The task: find the biaxial strain in the (10-10) plane at which AlInO3 (R32) has a minimum direct gap of 2.85 eV, to within 0.02 eV. We compute with PBEsol in Quantum ESPRESSO 7.5. Only -2, -1, 0, +1 and +2 % are available as settings for the runs.

The search begins at +1 %, which gives 2.73 eV.
This falls short of the target, and one point cannot tell the direction. A second run at 0 % gives 2.84 eV.
We accept this result, since it falls within the tolerance around the target 2.85 eV. The search ends after two runs.